A crystal with a set minimum direct gap among crystals that contain phosphorus

One at a time, 9 crystals that contain phosphorus are calculated with PBE+D3 in GPAW until one reaches a minimum direct gap of 0.9 eV, within 0.2 eV. All calculations use structures previously relaxed with r2SCAN.

The table lists the known mean atomic mass of each candidate.

| candidate | structure | mean atomic mass (u) |
|---|---|---|
| AlPO4 | P3_121 | 20 |
| BeCdSn2P4 | I-4 | 60 |
| AlIn2AsP2 | Cm | 66 |
| Al2InP3 | Pmm2 | 44 |
| BPO4 | I-4 | 18 |
| Al4SbP3 | Amm2 | 40 |
| GaPO4 | I-4 | 27 |
| Al8In2Sb5P5 | Cm | 60 |
| AlPO4 | I-4 | 20 |

The choice draws on earlier results for crystals that contain phosphorus: there, a higher mean atomic mass usually comes with a smaller minimum direct gap.

The first candidate is BPO4, with a minimum direct gap of 7.8 eV. Above the target. Next is AlIn2AsP2, whose mean atomic mass is higher at 66 u, giving 0.9 eV. That matches the target of 0.9 eV, so this is the crystal sought. The search ends after two runs.